The task is to determine the strain along [0001] under uniaxial stress that brings the minimum direct gap of Al2B3N5 (R3m) to 3.418 eV ± 0.020 eV, by calculations with PBEsol in Quantum ESPRESSO. Only the settings -1.5, 0, +1.5 and +3 % can be computed.

Run one is made at 0 % and gives 3.543 eV. A second point is needed, as the first is too high and says nothing about the trend. At +1.5 % the value is 3.413 eV. With the target at 3.418 eV, the result falls within the tolerance. The search therefore stops. Interpolation between the runs gives about +1.44 % for a value of exactly 3.418 eV.